Suppose we need a crystal with a density of 3.5 g/cm³, within 0.1 g/cm³, from a set of 11 crystals that contain selenium. Calculations with r2SCAN in the unnamed code are done for one candidate after another.

Below we list the mean atomic mass of all candidates, which is already known.

| candidate | structure | mean atomic mass (u) |
|---|---|---|
| Mg2ZnSe2S | Cmc2_1 | 51 |
| Ge4TeSe2S5 | Cm | 61 |
| BeCd4Se5 | I-4 | 85 |
| YbSe | rock salt | 126 |
| In2Se3 | Pnma | 93 |
| Mg2Cd2Te3Se | C2 | 92 |
| GeSn2Te3Se | Cm | 110 |
| Sr2H3Se6N | P-62m | 56 |
| Mg3Zn2CdSe3S3 | P31m | 54 |
| Cu2Se | Cmcm | 69 |
| AlAgSiTe2Se2 | C2 | 82 |

Earlier results help here. Among crystals that contain selenium, those whose mean atomic mass is higher mostly have a density that is higher, and this guides the choice.

The first candidate is Sr2H3Se6N, and its density comes out as 4.2 g/cm³.

This is too high, so we turn to a crystal with a lower mean atomic mass: Mg2ZnSe2S, with 51 u. It gives 3.5 g/cm³.

The result agrees with 3.5 g/cm³ within the tolerance, so this is the crystal that was sought.